Tuning the mean nearest-neighbour distance of Si3SnC2 (P3m1) by pressure

The question addressed here is at which pressure the mean nearest-neighbour distance of Si3SnC2 (P3m1) equals 2.021 Å to within 0.002 Å. Calculations with rev-vdW-DF2 in VASP are used to answer it. The available runs are restricted to the settings 0, 2, 4 and 8 GPa.

Starting at 2 GPa, the calculation returns 2.029 Å. As the current value is too high and pressure usually brings the atoms closer together, the search moves to 4 GPa. The result there is 2.021 Å. The result agrees with the target of 2.021 Å within the tolerance, so no further run is needed.